A search among crystals that contain silicon for a given effective hole mass

The search covers 11 crystals that contain silicon, with a target effective hole mass of 1.80 mₑ and a tolerance of 0.07 mₑ. The effective hole mass of one candidate at a time is calculated with LDA in SIESTA.

The table lists the band gap of the candidates, as obtained in earlier calculations.

\begin{tabular}{lrr}
\hline
candidate & structure & band gap (eV) \\
\hline
AlSiPS & P3m1 & 0.6 \\
Mg2SiGeO6 & R3 & 4.6 \\
CrSi2 & P6\_422 & 0.3 \\
Sr2SiGeO6 & Fm-3m & 1.2 \\
In2SiGeO7 & Cm & 2.4 \\
Si3As4 & P-43m & 0.4 \\
HfSi3C4 & P3m1 & 0.9 \\
SiC & wurtzite & 2.1 \\
Si7Ge & P-4m2 & 0.4 \\
SiSe2 & Fdd2 & 2.2 \\
Si6Ge & R3m & 0.4 \\
\hline
\end{tabular}

In earlier results for crystals that contain silicon, the effective hole mass is mostly larger when the band gap is larger. This relation is used to select the next candidate.

First, Sr2SiGeO6 is calculated. Its effective hole mass is 0.87 mₑ. Since the value falls short of the target, a crystal with a larger band gap is chosen next. This is In2SiGeO7, at 2.4 eV, which gives 2.02 mₑ. From a straight line through the last two results, the target corresponds to a band gap of about 2.2 eV. The nearest candidate left is SiSe2, with 2.2 eV. It gives 1.78 mₑ. This matches the target within the tolerance, so this crystal is the one sought.